# Selection of a crystal with a given electron affinity from films that contain sulfur

It is to be determined which of 11 films that contain sulfur reaches an electron affinity of 4.0 eV, with a tolerance of 0.1 eV. The calculations are run one candidate at a time in GPAW 26.7.0, with PBEsol+D3(BJ). Prior to these calculations, the structures were relaxed with PBE. For reference, band gap is listed below for all candidates, taken from calculations made earlier.

```
candidate,crystal structure,film,band gap (eV)
Cd2SeS(11-20),P3m1,8.6 Å,1.6
Cd5Te3S2(110),–,"12 Å, S at the surface",0.8
BaSeS(010),Cc,9.8 Å,1.2
CdHgTeS(11-20),P3m1,8.9 Å,1.1
Si2SO3(100),–,"8 Å, S at the surface",0.6
MgZnSeS(11-20),P3m1,6.1 Å,2.6
Cd3TeSeS(100),Imm2,4.4 Å,1.8
Zn2CdS3(100),I-4m2,3.9 Å,2.5
Cd3Te2S(10-10),–,"12 Å, S at the surface",0.9
Hg3TeS2(110),–,"7 Å, S at the surface",0.4
ZnCdSeS(11-20),P3m1,6.2 Å,2.0
```

Earlier results for films that contain sulfur show that those with a larger band gap mostly have a smaller electron affinity. This was used to guide the choice of candidates.

1. First, Cd2SeS(11-20) is tried, giving 4.4 eV.
2. The result is above the target. ZnCdSeS(11-20), whose band gap is larger (2.0 eV), is calculated next, and 4.0 eV is obtained.

This crystal is therefore the one that was sought, and the search ends after two runs.